## Zr2TiPdSi4 (Pm): choosing the strain along [001] under uniaxial stress to reach a target density

This section describes a search: at which strain along [001] under uniaxial stress does the density of Zr2TiPdSi4 (Pm) come to 5.784 g/cm³, within 0.007 g/cm³? The calculations were done with MACE-MPA-0, using MACE. Only the settings 0, +1.5, +3 and +4.5 % can be computed, and the search is restricted to these values.

Our starting point is 0 %, which gives 5.806 g/cm³. The result so far is too high, and stretching a crystal usually lowers its density. On that basis the search continues with +1.5 %, which returns 5.772 g/cm³. Neither 0 % nor +1.5 % gives a result within the tolerance, although the target of 5.784 g/cm³ lies between them and they are adjacent among the available settings. The closer of the two is +1.5 %, with 5.772 g/cm³. Drawing a straight line between their results gives an estimate of about +1.0 % for the target.